Problem: which of 9 crystals that contain selenium has a bulk modulus of 24.17 GPa, within 0.40 GPa? I calculate the bulk modulus with HSE06+D3 in VASP, one candidate at a time. For each candidate I already know the volume per atom from earlier calculations:

```
candidate  structure  volume per atom (Å³)
ZrSe2      CdI2 type                25.889
ScSiSe3        P-31m                24.896
Zr2SeS3        P-3m1                23.950
ZrSeS           P2/m                24.641
Al2SeS            Cm                25.530
Ga2TeSe         P3m1                27.945
Zr2Se3S        P-3m1                25.312
SeCO             R3m                25.631
Al2TeSe         P3m1                28.393
```

Earlier results for crystals that contain selenium show that those with a larger volume per atom mostly have a lower bulk modulus. I use this to choose the next candidate. For SeCO, my first candidate, I obtain 4.38 GPa. The result is below the target. Next I try ZrSeS, whose volume per atom is smaller (24.641 Å³), and obtain 28.33 GPa. I draw a straight line through the last two results. It meets the target at a volume per atom near 24.813 Å³, so I take ScSiSe3, with 24.896 Å³, and get 24.44 GPa. The result is within the tolerance, so this is the crystal I wanted.